# Search for a given Debye temperature among crystals that contain silver

The question addressed here is which of 10 crystals that contain silver has a Debye temperature of 299 K, within 8 K. The Debye temperature is calculated for one candidate at a time with PBEsol in SIESTA 5.4.2.

The volumes per atom of the candidates are known from previous calculations and are given below.

| candidate | structure | volume per atom (Å³) |
|---|---|---|
| SrAg2S2 | P-3m1 | 21.6 |
| AgMo3 | Cu3Au type | 15.4 |
| AgRu3 | P4/mmm | 14.3 |
| NaLi4Ag3S4 | P-43m | 17.8 |
| Ag2I3 | R-3c | 31.0 |
| NaAgO | P4/mmm | 15.4 |
| AgPd3 | Cmmm | 15.0 |
| CuAg | P4/mmm | 14.1 |
| AgInTe2 | P4/mmm | 26.3 |
| TaNbAg2O6 | R-3 | 11.9 |

Earlier results for crystals that contain silver show that those with a larger volume per atom mostly have a lower Debye temperature, and this tendency guides the choice of candidates.

The initial candidate, AgInTe2, gives a value of 209 K.

The value lies below the target. The next candidate is therefore SrAg2S2, with a smaller volume per atom of 21.6 Å³, and its calculation yields 270 K.

A straight line through the last two results places the target at a volume per atom of about 19.4 Å³. Among the remaining candidates, NaLi4Ag3S4 comes nearest, with 17.8 Å³, and gives 286 K.

A linear estimate based on the last two calculations gives a volume per atom of approximately 14.7 Å³. The search continues with AgPd3, whose volume per atom of 15.0 Å³ is the nearest available, and obtains 295 K.

Accordingly, this is the crystal sought, and no further candidates need to be examined.